We look for the biaxial strain in the (110) plane that brings the band gap of TiSiC2 (P-4m2) to 0.29 eV, allowing a deviation of 0.01 eV. The runs are LDA calculations carried out in CP2K. Here the available settings are -2.4, -1.6, -0.8 and 0 %, and results exist for no others.

Starting at 0 %, the result is 0.24 eV.

We started at one end of the available settings, and the value there is too low. Only the settings on the opposite side can help, so the next run uses -0.8 % and yields 0.29 eV. At -0.8 % we obtain 0.29 eV, close enough to 0.29 eV, so the search is complete after two runs.